Films with (10-11) faces: a search by surface energy

In this exercise I search 10 films with (10-11) faces for a surface energy of 0.349 J/m², within 0.070 J/m², calculating one candidate at a time with PBE in Quantum ESPRESSO 7.5.

The table below lists the mean nearest-neighbour distance of each candidate, taken from earlier calculations.

| candidate | crystal structure | film | mean nearest-neighbour distance (Å) |
|---|---|---|---|
| SrAl2Si2(10-11) | P-3m1 | 13.1 Å | 2.6206 |
| Rh(10-11) | hcp | 8.3 Å | 2.6610 |
| In2O3(10-11) | R-3c | 4.6 Å | 2.0910 |
| In2Ag(10-11) | P-3m1 | 13.4 Å | 2.8637 |
| In(10-11) | R-3m | 11.5 Å | 3.2630 |
| LaI3(10-11) | P6_3/m | 8.0 Å | 3.1334 |
| CaAl2Ge2(10-11) | P-3m1 | 6.5 Å | 2.6030 |
| Cu3Pd2(10-11) | R-3m | 9.3 Å | 2.5290 |
| Li2HfN2(10-11) | P-3m1 | 10.0 Å | 1.9843 |
| GeSb2Te4(10-11) | R-3m | 3.7 Å | 2.9179 |

For films with (10-11) faces, a larger mean nearest-neighbour distance has mostly gone with a lower surface energy in earlier results, and this guides my choice.

I begin the search with In2Ag(10-11) and obtain 0.518 J/m². The result is above the target. I therefore choose GeSb2Te4(10-11), with a larger mean nearest-neighbour distance of 2.9179 Å, and get 0.308 J/m². I have found my crystal. GeSb2Te4(10-11) comes to 0.308 J/m², after two runs in total.